# Density across crystals that contain nickel: locating a match

The search covers 8 crystals that contain nickel. Goal: a density of 8.75 g/cm³, within 0.20 g/cm³. Each candidate is run separately with MACE-MPA-0 in MACE.

The mean atomic mass is already known for every candidate:

```
candidate   structure  mean atomic mass (u)
Co2NiSi6        P-3m1                    38
K2NiF4         I4/mmm                    30
Fe3Ni3Sn2       P-6m2                    73
Al4Ni3Pt         Cmmm                    60
Hf2VNi         P4/mmm                   117
FeCoNi2          P4mm                    58
Fe14CoNi         Cmmm                    56
Co2NiPtSi8       C2/m                    50
```

In earlier results on crystals that contain nickel, mean atomic masses and densities mostly rise together: a higher mean atomic mass, a higher density. That guides the choice. K2NiF4 comes first, with a density of 3.19 g/cm³. Below target, so Al4Ni3Pt is chosen for its higher mean atomic mass of 60 u. It yields 7.84 g/cm³. The last two points suggest, on a straight line, a mean atomic mass of about 66 u. With 73 u, Fe3Ni3Sn2 is the closest remaining choice, giving 8.85 g/cm³. Done in three runs: this crystal is the one that was looked for.